# Tuning the volume per atom of K3ICl2 (P-6m2) by varying the pressure

Using LDA in VASP, we searched for the pressure at which the volume per atom of K3ICl2 (P-6m2) came to 26.54 Å³, within 0.30 Å³. Calculations could be done only for the settings 0, 2, 4, 6 and 8 GPa, and no values between or beyond these were available.

The first run, at 0 GPa, gave 31.84 Å³. At this point the value was too high. From physics, pressure lowers the volume per atom. Following this, 2 GPa was run next and gave 29.36 Å³. A linear estimate based on the last two runs gave about 4.3 GPa. The run at the nearest available setting, 4 GPa, gave 27.66 Å³. The last two runs, joined by a straight line, pointed to about 5.3 GPa. Since the nearest available setting was 6 GPa, the run was made there. It gave 26.37 Å³. Since this lay within the tolerance, no further runs were needed, and four runs had been made in total.

The following table summarises the runs described above in the order in which they were performed.

```
pressure (GPa),volume per atom (Å³)
0,31.84
2,29.36
4,27.66
6,26.37
```